## Candidates from crystals of space group P-6m2 that contain selenium with a prescribed lattice parameter c

We sought, among 8 crystals of space group P-6m2 that contain selenium, a crystal with a lattice parameter c of 12.76 Å, within 0.01 Å. The lattice parameter c was calculated for one candidate at a time with vdW-DF-cx in VASP.

The candidates and their known mean atomic mass are as follows.

\begin{tabular}{lr}
\hline
candidate & mean atomic mass (u) \\
\hline
TaWSe4 & 113.45 \\
HfTaSe4 & 112.55 \\
TiTaSe4 & 90.78 \\
TaMoSe4 & 98.80 \\
NbWSe2S2 & 83.13 \\
MoSeS & 68.99 \\
WSeS & 98.29 \\
NbWSe4 & 98.77 \\
\hline
\end{tabular}

Earlier results for crystals of space group P-6m2 that contain selenium show that those with a higher mean atomic mass mostly have a larger lattice parameter c, and this trend was used to guide the choice of candidates.

The first calculation, for HfTaSe4, yields a lattice parameter c of 12.47 Å. As the result falls short of the target, we turned to TaWSe4, whose mean atomic mass is higher (113.45 u). The calculated value is 12.76 Å. The search thus ends with this crystal, whose value agrees with the target of 12.76 Å within the tolerance.